Here's the question. At what biaxial strain in the (001) plane does the mean nearest-neighbour distance of CdPb2Te2Se (I4mm) reach 2.9789 Å, within 0.0020 Å? We answer it with r2SCAN calculations in VASP. We can't pick any setting we like. We can run at 0, +1, +2 and +3 %, and only there.

The first run is at +1 %, and it gives 2.9970 Å. We're above the target. Which way to move? One run can't say. So we try 0 %, and get 3.0108 Å. A linear estimate from the last two runs says about +2.3 %. Closest available is +2 %. It gives 2.9796 Å. This one is within the tolerance. So we are finished. It took three runs.